**Which strain along [1-100] under uniaxial stress gives HfSe2 (CdI2 type) the wanted mean nearest-neighbour distance**

The question is at which strain along [1-100] under uniaxial stress the mean nearest-neighbour distance of HfSe2 (CdI2 type) reaches 2.7064 Å, within 0.0001 Å. I answered it with rVV10 calculations in the unnamed code. Runs are possible only at -1.6, -0.8, 0, +0.8 and +1.6 %.

The first run, at -1.6 %, gives 2.6917 Å. The value so far is too low. Since stretching a crystal usually moves its atoms apart, the next run was 0 %, which gave 2.7058 Å. The value moved toward the target but did not reach it. At +0.8 %, further along, it is 2.7061 Å. From a straight line through the last two points, the target falls at about +1.60 %. At +1.6 %, the nearest setting, the result is 2.7064 Å. That is within the tolerance of the target, so the search ends here.